A target maximum atomic spin moment among crystals that contain cobalt

The aim is a crystal with a maximum atomic spin moment of 2.716 μB, within 0.080 μB, chosen from 12 crystals that contain cobalt. Candidates are calculated one by one with PBEsol in GPAW 26.7.0 with local orbitals. I should add that the structures themselves were relaxed earlier with PBE, not with the method used for these values. For each candidate the density of states near the Fermi level is already available from earlier calculations. I list them here.

| candidate | structure | DOS within 0.2 eV of the Fermi level (states/eV per atom) |
|---|---|---|
| CoRu | CsCl type | 1.8 |
| MnCoPI | P3m1 | 0.6 |
| K2FeCoSe4 | C2 | 0.5 |
| FeCo | CsCl type | 0.8 |
| CoPb2TeO6 | Fm-3m | 0.7 |
| TiCo | CsCl type | 1.0 |
| CoGe2TeO6 | Fm-3m | 0.7 |
| Mn2FeCo | P4mm | 1.0 |
| BeCo | CsCl type | 0.9 |
| Cd2CoTeO6 | Fm-3m | 0.6 |
| CoCu3 | Fm-3m | 1.5 |
| Fe2Co3Pt3 | P-4m2 | 0.8 |

Within crystals that contain cobalt, earlier results point to a trend: the density of states near the Fermi level and the maximum atomic spin moment mostly move in opposite directions. I choose the next candidate with this in mind.

My first choice is CoCu3, with a result of 1.406 μB. That is too low, so I turn to a crystal with a lower density of states near the Fermi level: TiCo, at 1.0 states/eV per atom. It gives 0.876 μB. This goes against the rule of thumb: TiCo takes me further from the target. So the density of states near the Fermi level is not the whole story, and I keep going. Since the value lies below the target, I choose a crystal with a lower density of states near the Fermi level. This is K2FeCoSe4 (0.5 states/eV per atom), which gives 2.709 μB. This is close enough to the target of 2.716 μB, so I stop here with this crystal after three runs.